The aim is to find the thickness of a film with (100) faces at which HfSiO4 (Pmn2_1) has an electron affinity of 2.77 eV, to within 0.05 eV. Calculations were carried out with PBEsol in the unnamed code. Only the following settings can be computed: 4.5, 6, 7.5 and 8.9 Å.

The first run, at 4.5 Å, gives 3.48 eV. The value from the first run, taken at an end of the range, was too high. Since the search cannot go further in that direction, it proceeds to 6 Å, where the value is 3.19 eV. The previous step approached the target without reaching it. A run further along, at 7.5 Å, gives 2.77 eV. This result is close enough to the target, within the stated tolerance, and the search ends at this point.